This section seeks the biaxial strain in the (110) plane for which Ba2TiNbO6 (P4/mmm) attains a strain normal to the plane of −1.282 %, allowing a deviation of 0.100 %. The strain normal to the plane is calculated with PBEsol using VASP. Runs were possible at -2, -1, +1 and +2 % only, and the discussion below is confined to these settings.

As a starting point, the calculation at −1 % gives 0.691 %. At +2 %, the calculation gives −1.304 %. This setting was selected because the preceding value was too high and because a crystal that is stretched in a plane usually gets thinner across it. This lies within the tolerance, and the search therefore ends after two runs.